**The degree of spin polarisation near the Fermi level of crystals of space group Pmm2: locating a target value**

Calculations with rev-vdW-DF2 in VASP 6.6.1 are used to search 11 crystals of space group Pmm2 for one with a degree of spin polarisation near the Fermi level of 18.0 %, within 3.0 %. Only one candidate is calculated at a time.

Earlier calculations give the mean nearest-neighbour distance of the candidates, which is tabulated below.

```
candidate,mean nearest-neighbour distance (Å)
Cr2AsIBr2,2.534
Cr2BiIBr2,2.606
Cr2TeCl2O,2.241
Cr2PIBr2,2.492
LaCoSO2,2.081
MnFeAsCl,2.376
Cr2SeI2O,2.394
AlFeCl2O2,2.041
CrBiS2Br2,2.595
Ni2SBr2O,2.213
Cr2SbIBr2,2.591
```

Earlier results for crystals of space group Pmm2 show that those with a larger mean nearest-neighbour distance mostly have a higher degree of spin polarisation near the Fermi level. This is used to guide the choice of the next candidate.

The first candidate chosen is CrBiS2Br2. Its degree of spin polarisation near the Fermi level is calculated as 100.0 %.

The value lies above the target. A candidate with a smaller mean nearest-neighbour distance is therefore needed, and LaCoSO2, with 2.081 Å, is calculated, giving 9.9 %.

A value below the target calls for a crystal with a larger mean nearest-neighbour distance. The choice falls on Ni2SBr2O (2.213 Å), which yields 16.5 %.

Since the target of 18.0 % is met within the tolerance, this crystal is taken as the answer.